Which biaxial strain in the (001) plane brings the density of BaCaTi2O6 (Amm2) to 4.726 g/cm³, within 0.010 g/cm³? Calculations with PBE in VASP can answer this. Please keep in mind that only -1, 0, +1 and +2 % can be computed. Intermediate settings are not accessible.

At 0 %, the calculation gives 4.858 g/cm³.
At this point the result is too high. It is known that stretching a crystal usually lowers its density, so the search moves to +1 %. This gives 4.790 g/cm³.
Drawing a straight line through the two most recent points puts the target near +1.9 %, so the next run is at +2 %, the closest setting available, and it yields 4.723 g/cm³.
This meets the target within the tolerance. The search is complete after three runs.